The aim is to establish, by LDA calculations in GPAW 26.7.0, the biaxial strain in the (001) plane at which the minimum direct gap of AlAs (zinc blende) equals 1.935 eV to within 0.020 eV. For this study, calculations are possible at -1.5, -0.75, 0, +0.75 and +1.5 % and at no other setting.

We began at 0 %, which gives 1.973 eV.
The value is above the target. With only one point the direction is unknown, so we tried -0.75 %, which gives 2.006 eV.
Drawing a straight line through the two most recent results puts the target near +0.86 %. At +0.75 %, the closest available setting, the result is 1.866 eV.
The search ends without a match. Settings 0 % and +0.75 % are adjacent and bracket the target of 1.935 eV, yet both fall outside tolerance. 0 % comes closest with 1.973 eV, and linear interpolation places the target at roughly +0.27 %.